The question is which share of Bi replaced by As gives AlInBi2 (P-4m2) a density of 6.235 g/cm³, allowing 0.060 g/cm³. It is settled by PBE calculations in VASP 6.6.1. Calculations are available only at the following settings: 0, 12.5, 62.5, 87.5 and 100 %.

A first calculation at 62.5 % returns 5.444 g/cm³.

The result falls short of the target. To find the direction, a second run follows at 12.5 % and yields 6.211 g/cm³. The search is complete after two runs, since the result lies within the tolerance.